For LaSe (rock salt) I look for the share of La replaced by Y that brings the mean nearest-neighbour distance to 2.85 Å, give or take 0.01 Å, using PBEsol in VASP. I can only run the calculations at 0, 25, 50, 75 and 100 %.

I start at 0 %, which gives 3.01 Å.
Result of the first run too high, and that run used the extreme setting at its end of the range. So I can only move one way. 50 % gives 2.93 Å.
That moved the right way but not far enough, so I go further, to 75 %. It gives 2.89 Å.
Drawing a straight line through the last two results, I expect the target near 100 %. I run the closest setting, 100 %, and get 2.85 Å.
That is within the tolerance, so I stop here after four runs.